This section searches 15 crystals that contain zinc for a formation energy of -1.87 eV/atom, with a tolerance of 0.10 eV/atom. The formation energy of each candidate is computed in turn with the unnamed code at the r2SCAN+D3(BJ) level.

The following table gives the known mean atomic mass of every candidate.

```
candidate	structure	mean atomic mass (u)
Zn2Hg2TeSe2S	R3m	106.2
ZnCuSn2O4	P4/nmm	53.8
ZnSnO2	C2/m	54.0
Zn5CdTe5O	P3m1	91.1
Zn2GeSnAs4	I-4	77.7
Zn3GaInO6	R3m	43.3
Zn2Ge2AsP3	C2	55.5
HfZnO3	R-3	58.4
ZnIn2SiO6	I4/m	41.9
MgZnO2	C2/m	30.4
Zn6P3BrCl2	P31m	53.0
Zn3Hg3Te2Se3S	P31m	110.2
ZnS	NiAs type	48.7
Sc2ZnO4	spinel	31.3
ZnCu2GeTe4	I-4	96.9
```

Earlier results for crystals that contain zinc show that those with a higher mean atomic mass mostly have a higher formation energy. This was used to guide the choice.

For the first candidate, ZnS, the result is -0.72 eV/atom. Too high a value calls for a lower mean atomic mass. The next candidate, Sc2ZnO4 with 31.3 u, gives -3.22 eV/atom. A straight line through the last two results puts the target at a mean atomic mass of about 40.7 u. Of the candidates left, ZnIn2SiO6 comes nearest, with 41.9 u, and it gives -1.92 eV/atom. This crystal is therefore the one that was looked for.